For Si4GeC5 (I-4m2), we search for the strain along [110] under uniaxial stress that brings the volume per atom to 10.605 Å³, allowing a deviation of 0.010 Å³. All runs use r2SCAN+D3(BJ) in the unnamed plane-wave code. Only the following settings are available for runs: -2.4, -1.2, 0, +1.2 and +2.4 %.

The first run, at 0 %, gives 10.534 Å³. Here stretching a crystal usually gives it more volume. With the value so far too low, that places the next run at +2.4 %, and the result there is 10.666 Å³. If the value changes linearly, the target lies at about +1.3 %. So we take +1.2 %, the nearest setting, and find 10.599 Å³. The value falls within the tolerance, so no further runs are needed. In all, the search took three runs.